We want the strain along [111] under uniaxial stress that brings the transverse strain of Cs2LiBiBr6 (Fm-3m) to 0.153 %. A deviation of up to 0.030 % is accepted. The runs use PBE+D3, in SIESTA. Runs are only possible at -1, -0.5, +0.5 and +1 %.

The first run is at −1 %. It gives 0.271 %. The result so far is too high. Physics gives a guide here: a crystal that is stretched in one direction usually shrinks across it. Following it, we choose −0.5 % and obtain 0.134 %. The result falls within the tolerance. No further runs are needed.